# Finding the biaxial strain in the (001) plane at which CoCu2SiS4 (I-42m) attains a chosen density

Using PBEsol in Quantum ESPRESSO, I searched for the biaxial strain in the (001) plane at which the calculated density of CoCu2SiS4 (I-42m) equals 4.189 g/cm³ to within 0.005 g/cm³. Calculations can be carried out only at the following settings: -0.8, 0, +0.8 and +1.6 %.

The initial calculation at +0.8 % resulted in 4.198 g/cm³. It is known that stretching a crystal usually lowers its density. As my value so far was too high, I moved to +1.6 %, where the calculation gave 4.172 g/cm³. For the adjacent settings +0.8 % and +1.6 %, the results enclose 4.189 g/cm³ but remain outside the tolerance. I found the closest agreement for +0.8 %, with 4.198 g/cm³. Linear interpolation between +0.8 % and +1.6 % suggests that the target corresponds to about +1.08 %.